Suppose we want the strain normal to the plane of Li2TaOsO6 (R3) to be -2.0 %, within 0.2 %. At which biaxial strain in the (0001) plane does this happen? We find out through calculations with PBE, run in VASP. Only -2.4, -1.2, +1.2 and +2.4 % are available as settings for the runs, and any answer must be chosen from among them.

A first run at -1.2 % gives us 1.0 %. Since the result so far is too high and since a crystal that is stretched in a plane usually gets thinner across it, the sensible next step is +2.4 %. Running it gives -1.9 %. This is close enough to -2.0 % to count as a match, so no further runs are needed. In total we made two runs.